The 8 crystals that contain aluminium are searched for a maximum zone-centre phonon frequency without LO shift of 328.3 cm⁻¹, within 5.0 cm⁻¹, by calculating one candidate at a time with PBE in VASP. Each candidate's mean atomic mass is known beforehand and listed below.

```
candidate           mean atomic mass (u)
AlSb2As3 (I-4m2)                   82.54
Al2CoAg (P4/mmm)                   55.19
AlIn2As2P (Cm)                     72.91
Al3BSb2As2 (Pmm2)                  60.64
Al3BiSbP (P3m1)                    73.78
Al2CuAg2 (Immm)                    66.65
AlMo3 (Cu3Au type)                 78.71
AlAgRhRu (F-43m)                   84.71
```

Among crystals that contain aluminium, those with a higher mean atomic mass have mostly had a lower maximum zone-centre phonon frequency without LO shift in earlier results, and the choice of candidates follows this.

1. First candidate: Al3BiSbP, giving 401.7 cm⁻¹.
2. This is too high, so a crystal with a higher mean atomic mass comes next: AlSb2As3, with 82.54 u. It gives 324.0 cm⁻¹.

The value falls inside the tolerance, so the search stops with this crystal.